# A search among sheets that contain phosphorus for a given energy above the bulk

The study searches 9 sheets that contain phosphorus for one with an energy above the bulk of 0.30 J/m², within 0.01 J/m². We compute the energy above the bulk for one candidate after another, using rVV10 in the unnamed code.

The table below lists the mean nearest-neighbour distance of every candidate from earlier calculations.

| candidate | form | mean nearest-neighbour distance (Å) |
|---|---|---|
| Al2InP3 | single layer | 2.59 |
| GaAsP2Se6 | 2 layers | 2.38 |
| Fe2P2Se3S3 | 2 layers | 2.21 |
| AgBP2S6 | 2 layers | 2.06 |
| TiVP2Te6 | single layer | 2.56 |
| MnPS3 | single layer | 2.17 |
| AlB3P4 | 2 layers | 1.94 |
| Sn2AsPCl2 | 3 layers | 2.45 |
| MnPSe3 | single layer | 2.34 |

Earlier results for sheets that contain phosphorus show that those with a larger mean nearest-neighbour distance mostly have a higher energy above the bulk. This guides the choice of candidates.

We begin with MnPS3, which gives 0.33 J/m². The result exceeds the target. We therefore pick AgBP2S6, whose mean nearest-neighbour distance is smaller at 2.06 Å, and obtain 0.30 J/m². It is the crystal the search is after, so no further candidate is checked.